# Finding the right maximum zone-centre phonon frequency without LO shift among crystals of space group R-3m

Using VASP 6.6.1 with PBE+D3(BJ), we calculate the maximum zone-centre phonon frequency without LO shift of 13 crystals of space group R-3m one at a time until one comes within 5.00 cm⁻¹ of 189.65 cm⁻¹.

Earlier calculations give the mean nearest-neighbour distance of each candidate, as listed below.

| candidate | mean nearest-neighbour distance (Å) |
|---|---|
| HgPbI4 | 3.140 |
| CdCl2 | 2.655 |
| As2Se3 | 2.658 |
| As | 2.538 |
| Ga2Se3 | 2.551 |
| Sb2TeSe2 | 2.880 |
| NbS2 | 2.467 |
| As2Te2Se | 2.805 |
| In2Se3 | 2.721 |
| TaTe2 | 2.789 |
| ZnBr2 | 2.624 |
| CdI2 | 3.001 |
| CdBr2 | 2.798 |

Looking at earlier results for crystals of space group R-3m, a larger mean nearest-neighbour distance usually comes with a lower maximum zone-centre phonon frequency without LO shift. The search makes use of this.

First up is As2Se3, which gives 251.07 cm⁻¹. That is too high, so we turn to a crystal with a larger mean nearest-neighbour distance: As2Te2Se, whose mean nearest-neighbour distance is 2.805 Å. It gives 218.86 cm⁻¹. From a linear estimate based on the last two results, the target lies at a mean nearest-neighbour distance of about 2.938 Å. Among those left, Sb2TeSe2 is nearest (2.880 Å) and gives 192.50 cm⁻¹. That makes it the crystal the search was after, and it ends after three runs.